Search over 13 films that contain silver for an ionisation energy of 7.1 eV, within 0.1 eV. One HSE06@PBE calculation per candidate, run in GPAW 26.7.0. Structures were relaxed beforehand with r2SCAN. Each candidate's band gap is already known from earlier calculations, as listed below.

```
candidate        crystal structure    film  band gap (eV)
Ag4TeSe(010)                    Pc   4.3 Å            2.0
InAgS2(010)                 Pna2_1  12.3 Å            2.1
GaAgSe2(110)                 I-42d   4.2 Å            3.2
AgGaS2(110)                  I-42d   4.1 Å            3.6
AgBr(001)                rock salt  14.2 Å            2.1
AlAgO2(010)                 Pna2_1   3.4 Å            3.0
Ag2SO4(010)                   Fddd   5.7 Å            3.1
LuAgSe2(001)            P2_12_12_1   6.7 Å            3.4
AgHF2(11-20)                  R-3m   5.5 Å            4.1
AgInTe2(110)                 I-42d   4.5 Å            2.4
GaInAg2Se4(100)                I-4   6.0 Å            1.5
KAgBr2(10-10)                P-3m1   7.3 Å            3.6
Ag2S(010)                     Cmcm  13.9 Å            2.4
```

Earlier results for films that contain silver show that those with a larger band gap mostly have a higher ionisation energy. This guides the choice of the next candidate.

The search starts at AgInTe2(110), which gives an ionisation energy of 5.9 eV. Too low, so a crystal with a larger band gap is next: AgHF2(11-20) (band gap 4.1 eV). It gives 7.5 eV. To bring the value down, AgGaS2(110) is chosen for its smaller band gap (3.6 eV). Result: 7.1 eV. That is within the tolerance around the target of 7.1 eV, so this crystal is the answer. The search took three runs.